Screening crystals that contain aluminium by band gap

We search 8 crystals that contain aluminium for a band gap of 3.9 eV within 0.2 eV, computing one candidate at a time with mBJ in VASP 6.6.1. Before these calculations, another method, PBE, relaxed the structures. The table below lists the mean atomic mass of every candidate, which is already known.

```
candidate	structure	mean atomic mass (u)
AlCoO3	R-3	26.78
Al2Ga3As3N2	Imm2	51.59
AlGa2BAs4	Pm	59.62
AlP	wurtzite	28.98
AlGaCu2O4	P-3m1	35.97
Li2Al2TeSe3	C2	54.04
AlGa3O6	R32	33.21
Al3GaO6	R3	24.67
```

Among crystals that contain aluminium, those with a higher mean atomic mass mostly have a smaller band gap in earlier results, and this guides our choice.

First you compute AlP and get 2.7 eV. Too low, so you choose Al3GaO6, whose mean atomic mass is lower at 24.67 u. The calculation gives 6.4 eV. Joining the last two results by a straight line, you expect the target at a mean atomic mass of about 27.58 u. You pick AlCoO3, at 26.78 u, and get 3.9 eV. The value is close enough to 3.9 eV, so this crystal is the answer.